# Finding the share of In replaced by Ga at which InAs (zinc blende) reaches a set maximum zone-centre vibration frequency

This search varies the share of In replaced by Ga for InAs (zinc blende). The target maximum zone-centre vibration frequency is 243.1 cm⁻¹, within 3.0 cm⁻¹. Each run is a calculation with r2SCAN in the unnamed code. Only the settings 0, 25, 50, 75 and 100 % can be computed.

At 75 %, the first run gives 251.6 cm⁻¹. Above the target. One point gives no direction. Second run at 100 %: 265.3 cm⁻¹. A linear estimate from the last two runs gives about 59 %. The run is made at 50 %, the nearest setting. Result: 243.7 cm⁻¹. At 50 %, the result is 243.7 cm⁻¹. The target is met after three runs.